### Finding the pressure that gives Ga4Sb3As (Cm) a chosen lattice parameter b

We want the lattice parameter b of Ga4Sb3As (Cm) to come to 4.2197 Å, within 0.0020 Å, and ask which pressure achieves this. The answer comes from PBEsol calculations in GPAW. The choice is restricted to 0, 0.5, 1, 1.5 and 2 GPa, since these are the only settings at which a run can be made.

Our first calculation is made at 0 GPa. It gives 4.2559 Å.

So far the value is too high. Physics gives a clear hint here: pressure usually shortens the lattice parameters. Following that hint, we move to 1 GPa and obtain 4.2321 Å.

The last two points, joined by a straight line, reach the target at about 1.52 GPa. At 1.5 GPa, the nearest setting, the result is 4.2208 Å.

This is within the tolerance, and the search ends here after three runs.